Which of 8 crystals that contain aluminium has a minimum direct gap of 1.52 eV, within 0.04 eV? Candidates are calculated one after another with evGW0@r2SCAN in VASP 6.6.1. The crystal structures had been relaxed with HSE06 before these calculations.

The table lists the candidates with their known mean atomic masses.

```
candidate,mean atomic mass (u)
GaAlSb2 (P3m1),85
AlSb (zinc blende),74
AlInAs2 (P3m1),73
Al2CuAsTe2 (I-4m2),75
Al2CuAsSe2 (I-4m2),58
ZnAl4As4Se (R3m),55
Al2CuAsS2 (I-4m2),43
InAlN2 (P3m1),42
```

For crystals that contain aluminium, earlier results show that the minimum direct gap is mostly smaller where the mean atomic mass is higher. This rule guides which candidate comes next.

For GaAlSb2, the first candidate, the calculation gives 1.11 eV. The value is below the target. A candidate with a lower mean atomic mass, AlSb at 74 u, gives 2.61 eV. Too high a value calls for a higher mean atomic mass. The candidate Al2CuAsTe2, with 75 u, is calculated next and gives 1.54 eV. This crystal matches the target of 1.52 eV and is the one that was looked for. The search ends after three runs.